The aim is to find the biaxial strain in the (11-20) plane at which ZnSiN2 (R3m) has a phonon-limited electron mobility at 300 K in the strained plane of 716 cm²/(V s), to within 20 cm²/(V s). The runs use PBEsol in Quantum ESPRESSO. Mobilities combine HSE06 bands (VASP) with GGA electron–phonon couplings (Quantum ESPRESSO). The settings available for the runs are 0, +1.5, +3 and +4.5 %, and no others.

We start at +3 % and get 535 cm²/(V s).

Since the value is too low and one run cannot tell the direction, we also run at 0 %. The result is 711 cm²/(V s).

The value lies within the tolerance of the target, so no further runs are needed.